The task is to find, among 13 crystals of three elements, one whose refractive index is 2.6 to within 0.1. Each candidate is calculated separately with r2SCAN in the unnamed code. For each candidate the minimum direct gap is already known from earlier calculations:

| candidate | minimum direct gap (eV) |
|---|---|
| SnPbO3 (cubic perovskite) | 3.33 |
| ZnSnO3 (R-3) | 2.27 |
| Sc3GaO6 (R-3) | 4.94 |
| MgSiSe3 (R-3) | 1.40 |
| ZnGeP2 (I-42d) | 1.63 |
| Ca4As2O (I4/mmm) | 1.82 |
| Ba4CaO5 (I4/m) | 2.57 |
| TaIrGe (half-Heusler) | 1.99 |
| LaLuSe3 (Pnma) | 2.21 |
| CaTiO3 (cubic perovskite) | 2.79 |
| NbGaO4 (C2/m) | 4.30 |
| AlGa4N5 (I-4m2) | 2.58 |
| Li2PtH6 (Fm-3m) | 4.92 |

In crystals of three elements, as earlier results show, the refractive index is mostly lower where the minimum direct gap is larger. This points to which candidate to take.

We begin with Li2PtH6. Its refractive index comes out as 2.0.

Too low. A smaller minimum direct gap should help, so the next candidate is SnPbO3, with a minimum direct gap of 3.33 eV. It gives 2.4.

A linear estimate based on the last two results points to a minimum direct gap of about 2.53 eV. We take Ba4CaO5, whose minimum direct gap of 2.57 eV is closest among those left, and get 2.0.

The rule of thumb fails for Ba4CaO5, whose result moved away from the target. So the minimum direct gap is not the whole story. We continue the search. To bring the value up, we pick a crystal whose minimum direct gap is smaller: MgSiSe3, at 1.40 eV. The result is 2.9.

The linear estimate from the last two results is a minimum direct gap of about 1.79 eV. Of the crystals left, Ca4As2O, at 1.82 eV, is nearest, and it gives 2.6.

This crystal meets the target of 2.6 within the tolerance, so it is the one we wanted.